Finding the pressure that gives AlCl3 (C2/m) a chosen maximum zone-centre phonon frequency without LO shift

This section looks for the pressure that gives AlCl3 (C2/m) a maximum zone-centre phonon frequency without LO shift of 445 cm⁻¹, allowing a tolerance of 1 cm⁻¹. The calculations were carried out with PBE+D3(BJ) in VASP 6.6.1. The calculations were limited to the settings 0, 1, 2 and 4 GPa. Any answer therefore refers to one of these values rather than to a point in between.

Starting at 0 GPa gives a value of 441 cm⁻¹. The first run used the setting at one end of the available range, and the value it gave was too low. This meant that only the settings on one side of it were left to try, so the next run used 2 GPa, which gave 448 cm⁻¹. A linear estimate from the last two runs puts the target at roughly 1.1 GPa, so the next run was at 1 GPa, the closest setting available. It gives 445 cm⁻¹. This is close enough to 445 cm⁻¹ to meet the tolerance, and so the search ended.